The question considered here is the share of Mg replaced by Zn at which MgO (rock salt) attains a volume per atom of 10.23 Å³, with a tolerance of 0.03 Å³. Calculations with PET-OMat-S, carried out in UPET 0.3.1, are used to answer it. Calculations are available only at 0, 25, 50, 75 and 100 %.

Starting at 25 %, the calculation gives 9.79 Å³.

Since the result falls short of the target and the direction of the dependence is not yet known, a further run follows at 0 %. The result there is 9.64 Å³.

A straight line through the two most recent results suggests the target near 98 %. The closest available setting is at 100 %, and there the value is 10.22 Å³.

The value is thus close enough to the target of 10.23 Å³, and the search concludes.